# Screening crystals that contain thorium by density of states near the Fermi level

Of 11 crystals that contain thorium, we looked for one with a density of states near the Fermi level of 1.011 states/eV per atom to within 0.040 states/eV per atom, calculating the density of states near the Fermi level with r2SCAN+D3(BJ)-ATM in the unnamed code for one candidate at a time. The table below lists the mean nearest-neighbour distance of each candidate from earlier calculations.

```
candidate	structure	mean nearest-neighbour distance (Å)
ThSn	CsCl type	3.3461
ThBi	CsCl type	3.3964
Th2Al	I4/mcm	3.0802
ThAs	CsCl type	3.1485
Th2Tl	I4/mcm	3.2401
Th2Ag	I4/mcm	3.1015
ThCu2Si2	I4/mmm	2.5374
ThSb	CsCl type	3.3323
ThP	CsCl type	3.0686
ThLuAl6	P-6m2	2.8157
ThGaSi	I-4m2	2.6493
```

Earlier results for crystals that contain thorium showed that those with a larger mean nearest-neighbour distance mostly had a higher density of states near the Fermi level, and this guided the choice.

The density of states near the Fermi level of ThP, the first candidate, was 0.725 states/eV per atom.

This was too low, so the next candidate had a larger mean nearest-neighbour distance: Th2Tl, at 3.2401 Å. It gave 0.969 states/eV per atom.

Following a straight line through the last two points to a mean nearest-neighbour distance of about 3.2696 Å, we chose ThSb (3.3323 Å). The result was 0.908 states/eV per atom.

The step to ThSb led away from the target, against expectation, so the mean nearest-neighbour distance did not tell the whole story. The search continued. To bring the value up, we picked ThBi, with a larger mean nearest-neighbour distance of 3.3964 Å, and obtained 0.990 states/eV per atom.

This was the crystal being looked for, and the search ended there.